For CaTiO3 (I4/mcm), the volume per atom depends on the biaxial strain in the (001) plane. Using PBE in VASP 6.6.1, we search for the biaxial strain in the (001) plane that gives 11.666 Å³, within 0.040 Å³. Consider only -2.4, -1.2, 0, +1.2 and +2.4 %, since runs at any other setting are not possible here.

We begin at 0 % and obtain 11.477 Å³.
The current result is too low. It is known that stretching a crystal usually gives it more volume. The search therefore moves to +1.2 %, which gives 11.669 Å³.
This meets the target of 11.666 Å³ within the tolerance. The search ends after two runs.